# Locating a crystal with a given maximum zone-centre phonon frequency without LO shift among crystals that contain phosphorus

The search is among 15 crystals that contain phosphorus. The target is a maximum zone-centre phonon frequency without LO shift of 333 cm⁻¹, within 20 cm⁻¹. Calculations are made singly, with PET-OMat-S+D3(BJ) in UPET.

Earlier calculations give the following values of bulk modulus for the candidates.

| candidate | structure | bulk modulus (GPa) |
|---|---|---|
| B4Sb2AsP | I-42m | 119 |
| Al2GaSbP2 | P3m1 | 68 |
| Ga5AsP4 | I-4 | 78 |
| TiPBr | P3m1 | 36 |
| Al2GaP2N | P3m1 | 101 |
| Al7Sb3As3P | P1 | 66 |
| In3AsP2 | Imm2 | 61 |
| InBAsP | R3m | 77 |
| Al4SbAsP2 | Pm | 72 |
| Al2GaP2N | I-4m2 | 106 |
| Al5As4P | Cm | 75 |
| Ga2In4As3P3 | Cm | 62 |
| Cs5SrCaP3 | I-4m2 | 21 |
| AlGa4As3P2 | R3m | 73 |
| Al6GaP7 | I-4m2 | 87 |

For crystals that contain phosphorus, earlier results indicate that bulk modulus and maximum zone-centre phonon frequency without LO shift mostly rise together. The candidates are chosen with this in mind.

For AlGa4As3P2, taken first, a maximum zone-centre phonon frequency without LO shift of 441 cm⁻¹ is found. Too high a value is found. Next comes In3AsP2, whose bulk modulus is lower, at 61 GPa. The result is 324 cm⁻¹. The crystal sought has therefore been found.